The question is which of 11 crystals with the bcc structure has a product of resistivity and mean free path within 0.20 ×10⁻¹⁶ Ω m² of 8.50 ×10⁻¹⁶ Ω m². Calculations with PBE in Quantum ESPRESSO are made for one candidate after another.

Earlier calculations provide the volume per atom of the candidates. The following table summarises them.

```
candidate  volume per atom (Å³)
V                        13.462
Fe                       11.400
La                       38.001
Nb                       18.128
Cr                       11.550
Pb                       31.892
Na                       36.616
Ta                       18.261
Co                       11.085
Zr                       22.879
Sn                       27.678
```

Among crystals with the bcc structure, a larger volume per atom mostly goes with a larger product of resistivity and mean free path, as earlier results show. The search uses this to choose the next candidate.

The first calculation is for Co. It yields a product of resistivity and mean free path of 4.07 ×10⁻¹⁶ Ω m².

Being below the target, this calls for a candidate with a larger volume per atom. Sn, at 27.678 Å³, gives 6.02 ×10⁻¹⁶ Ω m².

Since the result is too low, Na is chosen next for its larger volume per atom of 36.616 Å³. It yields 14.25 ×10⁻¹⁶ Ω m².

Line through the last two results: volume per atom ≈ 30.371 Å³. Nearest candidate left is Pb at 31.892 Å³. It gives 7.84 ×10⁻¹⁶ Ω m².

The search ended after four runs without a match. The results so far and the rule that guided the search place the wanted crystal at a volume per atom between 31.892 Å³ and 36.616 Å³. None of the untried candidates has a volume per atom in that interval. The closest result was that of Pb, at 7.84 ×10⁻¹⁶ Ω m².